To find a crystal among 9 films that contain sulfur with an electron affinity of 5.6 eV to within 0.1 eV, sequential PBEsol+D3(BJ) calculations were carried out in SIESTA 5.4.2. The calculations were carried out on structures relaxed with PBE. Earlier calculations had provided the band gap for every candidate, as summarised in the following table.

```
candidate,crystal structure,film,band gap (eV)
LaSO(110),Cmce,5.4 Å,2.151
In2SeS2(100),C2,19.8 Å,0.410
BaAg2SnS4(001),I222,12.5 Å,0.951
Mg2SeS(11-20),R3m,8.3 Å,2.940
ZnS(11-20),R3m,9.6 Å,2.714
Zn5TeSeS3(100),Imm2,8.0 Å,1.648
MgZn3Se2S2(11-20),P3m1,4.0 Å,3.228
Zn3Se2S(11-20),P3m1,8.0 Å,2.240
Zn3HgS4(010),Cm,3.9 Å,2.939
```

Earlier results for films that contain sulfur showed that those with a larger band gap mostly had a smaller electron affinity. This trend guided the choice of candidates.

1. For Mg2SeS(11-20), calculated first, the electron affinity came out as 3.3 eV.
2. The result fell short of the target, so a candidate with a smaller band gap was calculated next. For BaAg2SnS4(001), with 0.951 eV, the result was 4.0 eV.
3. This result was too low, so a crystal with a smaller band gap was taken next: In2SeS2(100), with 0.410 eV, gave 5.5 eV.

The result met the target of 5.6 eV within the tolerance, and this crystal was taken as the one sought.